This search fixes the biaxial strain in the (0001) plane for which CoO (R-3m) reaches a mean nearest-neighbour distance of 2.0757 Å, give or take 0.0004 Å. Calculations: PBEsol, SIESTA. The only settings we can calculate are -1, -0.5, 0, +0.5 and +1 %.

At +1 % the calculation returns 2.0778 Å.

The current value is too high. Because stretching a crystal usually moves its atoms apart, the search continues with 0 % and gets 2.0735 Å.

From the last two runs a straight line gives roughly +0.51 %. We take +0.5 % as the nearest setting. Result: 2.0756 Å.

That lies close enough to 2.0757 Å, and the search ends after three runs.